Finding the strain along [100] under uniaxial stress that gives Ga2PN (P-4m2) a chosen density

The density of Ga2PN (P-4m2) is to be brought to 4.825 g/cm³, within 0.005 g/cm³, by choosing the strain along [100] under uniaxial stress. PBE calculations in VASP 6.6.1 are used. Runs can be made at -3.6, -2.4, -1.2 and 0 % only.

The first run, at 0 %, gives 4.794 g/cm³.

The last result was too low. In general, stretching a crystal usually lowers its density. This led to -2.4 % as the next setting, with a result of 4.856 g/cm³.

By a linear estimate, the target lies at about -1.2 %. The run is made at -1.2 %, the nearest possible setting. It yields 4.823 g/cm³.

This is close enough to the target. The search took three runs in all.